Runs with optB88-vdW in CP2K 2026.2 determine at which pressure the density of HfSnSe2S2 (P3m1) equals 6.311 g/cm³, within 0.030 g/cm³. The search is limited to the settings 0, 1, 2 and 4 GPa.

We start at 1 GPa and obtain 5.918 g/cm³.
Because pressure raises the density, a result that is too low points to 2 GPa as the next setting. That run gives 6.059 g/cm³.
From a linear estimate on the last two points, the target lies at about 3.8 GPa. The run at the nearest setting, 4 GPa, gives 6.293 g/cm³.
That is within the tolerance, which ends the search after three runs.